Finding the biaxial strain in the (110) plane that gives Li2O (antifluorite) the wanted minimum optical phonon frequency

Using WC in GPAW 26.7.0, we look for the biaxial strain in the (110) plane at which Li2O (antifluorite) reaches a minimum optical phonon frequency of 415.92 cm⁻¹, allowing 5.00 cm⁻¹ either way. Only a fixed set of settings is available for runs, namely 0, +1.2, +2.4 and +3.6 %.

We start at +2.4 % and get 383.07 cm⁻¹.
That is too low, and from one run we cannot tell which way to go, so the second run is at +1.2 %. It gives 413.66 cm⁻¹.
With that, the result is inside the tolerance and no further runs are needed.